Search for a given density of states near the Fermi level among crystals that contain iridium

Among 12 crystals that contain iridium, one is sought whose density of states near the Fermi level equals 0.78 states/eV per atom, to within 0.03 states/eV per atom. Candidates are calculated one after another with r2SCAN, using the unnamed code.

The table below gives the mean atomic mass, known in advance, for every candidate.

```
candidate              mean atomic mass (u)
PtIrW2 (Pmm2)                        188.75
TiAgIr2 (P4/mmm)                     135.04
PtIr3 (P-6m2)                        192.94
Sc4Zn2CuIr (R-3m)                     70.79
Ga4CuIr (I422)                        89.11
TiIr7 (Fm-3m)                        174.18
PtIrWMo (Pmmm)                       166.77
Pd2Ir2SiGe (P-6m2)                   116.33
Ni2PdIrSi2Ge2 (Pm)                    77.18
Ir2CS (P6_3/mmc)                     107.13
AuIr (WC type)                       194.59
PtIrSi (half-Heusler)                138.46
```

Earlier results for crystals that contain iridium show that those with a higher mean atomic mass mostly have a higher density of states near the Fermi level, and this tendency guides the choice of candidates. Starting with Ir2CS, the calculated density of states near the Fermi level amounts to 0.54 states/eV per atom. Since the value falls short of the target, the search turns to a crystal with a higher mean atomic mass, namely TiAgIr2 (135.04 u). The result is 0.78 states/eV per atom. Accordingly, this is the crystal sought, and no further candidates need to be examined.